Our aim was to tune the biaxial strain in its plane until the band gap of Sb2Te3 (single layer) came within 0.02 eV of 0.41 eV. All runs were done in GPAW with PBE. Only the settings -3, -1.5, 0, +1.5 and +3 % were possible for the runs.

The run at 0 % comes out at 0.68 eV. The result is too high. With only one point the direction is unclear, so we checked +3 % as well: 0.42 eV. That is within the tolerance, so the search stops here.